Which of 10 single layers has an ionisation energy of 4.7 eV, within 0.1 eV? Runs with PBE+D3(BJ) in SIESTA test one candidate at a time.

The candidates and their band gap, as known from earlier calculations, are as follows.

| candidate | band gap (eV) |
|---|---|
| BiSbS3 | 0.8 |
| ZnCd3Cl8 | 4.2 |
| ZnCd2Cl6 | 4.3 |
| Ga4Te2SeS | 1.5 |
| PbO | 2.7 |
| Sb4Te4SeS | 0.8 |
| LiCuBr2 | 2.9 |
| Al2PBr | 0.5 |
| ZnSnBr6 | 1.8 |
| GaInSeS | 1.5 |

The choice uses a trend seen before in single layers. Crystals of this kind with a larger band gap mostly have a higher ionisation energy. First candidate: ZnCd2Cl6. Its ionisation energy comes out at 7.8 eV. The result is too high. Next is a crystal with a smaller band gap: BiSbS3, with 0.8 eV. It gives 6.1 eV. The last result is too high, so the search moves to a smaller band gap. Al2PBr (0.5 eV) gives 4.7 eV. The result is within the tolerance. This crystal is the answer. The search took three runs.